### Finding the biaxial strain in the (0001) plane that gives WS2 (P6_3/mmc) a desired minimum direct gap

The question addressed here is at which biaxial strain in the (0001) plane the minimum direct gap of WS2 (P6_3/mmc) reaches 2.055 eV, within 0.030 eV, and it is answered by PBE+D3(BJ) calculations in GPAW. Calculations are available only at -3, -1.5, 0, +1.5 and +3 %, so the answer can be given only in terms of these settings.

The search begins at 0 %, where the calculation yields 1.833 eV. This is too low, and a single run does not show in which direction the setting should move, so a second run is made at -3 %, giving 2.167 eV. From a straight line through the last two results, the target should be reached at about -2.0 %, and the run at the nearest available setting, -1.5 %, yields 2.054 eV. At -1.5 %, the calculation gives 2.054 eV, which is close enough to 2.055 eV, and the search therefore stops after three runs.